**Which strain along [11-20] under uniaxial stress gives GeSnSe2 (R-3m) the wanted density**

The density of GeSnSe2 (R-3m) was to be brought to 5.817 g/cm³, within 0.005 g/cm³, by choosing the strain along [11-20] under uniaxial stress. Each run used r2SCAN in the unnamed plane-wave code. Runs were possible only at 0, +1.2, +2.4 and +3.6 %.

The search started at 0 %, which gave 5.880 g/cm³.

It is known that stretching a crystal usually lowers its density. Because the current value was too high, +1.2 % was chosen next. It gave 5.849 g/cm³.

A linear estimate from the last two runs put the target near +2.4 %. The run at +2.4 %, the closest setting available, gave 5.818 g/cm³.

As this lay within the tolerance, the search stopped here, having used three runs.